**Finding the volume per atom that gives Se (fcc) its target pressure**

We want the volume per atom at which the pressure of Se (fcc) comes to -3.6 GPa, give or take 0.7 GPa. Calculations with RPBE in the unnamed code should tell us. Keep in mind that the calculations can only be done at 18.498, 19.339, 21.021, 21.861 and 22.702 Å³.

Our first run is at 19.339 Å³. It comes out at 6.1 GPa.

So far the result is too high. We know that a smaller volume means a higher pressure, so that points to 21.021 Å³ as the next setting. It gives 0.0 GPa.

From the last two runs, a linear estimate lands at about 22.01 Å³. The closest setting we can use is 21.861 Å³. Result: -2.2 GPa.

The straight line through the two most recent runs hits the target around 22.40 Å³. At 22.702 Å³, the nearest available setting, we get -3.9 GPa.

Good enough: it is inside the tolerance band around -3.6 GPa, so no further runs are needed.